For Ga4Te3Se (P3m1), which share of Se replaced by S brings the band gap to 0.31 eV, within 0.02 eV? Each trial is a PBE+D3(BJ) calculation in the unnamed plane-wave code. The available settings are 0, 33.3, 66.7 and 100 %. There are no runs at any other setting.

The first run is at 33.3 % and gives 0.36 eV. 66.7 % next, since the result is too high and a single run shows no direction. It gives 0.40 eV.

The step went the wrong way, so we switch sides to 0 %. It gives 0.28 eV. So the target of 0.31 eV is bracketed by the neighbours 0 % and 33.3 %, yet both fall outside the tolerance. That ends the search with no setting found. 0 % is closest, giving 0.28 eV. On a straight line between the two, the target would sit at about 12 %.

The table below repeats each run from the text above, in chronological order.

<table>
<tr><th>share replaced (%)</th><th>band gap (eV)</th></tr>
<tr><td>33.3</td><td>0.36</td></tr>
<tr><td>66.7</td><td>0.40</td></tr>
<tr><td>0</td><td>0.28</td></tr>
</table>